## A search over crystals that contain oxygen for a chosen density

The task is to find, among 9 crystals that contain oxygen, a crystal whose density is 7.77 g/cm³ to within 0.10 g/cm³. Each candidate is calculated in turn with PBEsol, using VASP.

The following table shows the known mean atomic mass of all candidates.

```
candidate            mean atomic mass (u)
NbV2RuO8 (Cm)                        35.3
Hf2SiGeO8 (C2/m)                     48.8
Ca3HfMoO7 (I4mm)                     42.2
ZrNb2Pb3O9 (P4/mmm)                  69.5
LiAsO3 (R-3c)                        26.0
V3O4 (Fd-3m)                         31.0
Y2Cr2S3O3 (P-4m2)                    42.6
Mg2ZrSnO6 (Fm-3m)                    35.5
Ca2HfRuO6 (I4/m)                     45.6
```

The choice of candidates is guided by earlier results for crystals that contain oxygen, in which a higher mean atomic mass mostly comes with a higher density.

1. We start with Y2Cr2S3O3, whose density comes out as 4.49 g/cm³.
2. The result lies below the target. Following the rule of thumb, we pick a crystal whose mean atomic mass is higher, namely Hf2SiGeO8 (48.8 u), and obtain 7.72 g/cm³.

That makes this crystal the one sought, and no further candidates need to be checked.